## Finding the biaxial strain in the (001) plane at which Mn2Fe3Ni7 (Fmmm) reaches a wanted volume per atom

We look for the biaxial strain in the (001) plane at which Mn2Fe3Ni7 (Fmmm) has a volume per atom of 10.710 Å³ (to within 0.010 Å³), using PBEsol in VASP. Runs can be performed at -1, -0.5, 0, +0.5 and +1 %, but not at any intermediate setting.

Our first run is at 0 % and gives 10.852 Å³. Because stretching a crystal usually gives it more volume, a value that is too high points toward −0.5 %. That run gives 10.785 Å³. Fitting a straight line to the last two runs gives about −1.06 %. Running at −1 %, the nearest setting, yields 10.717 Å³. The result falls within the tolerance, and no further runs are needed.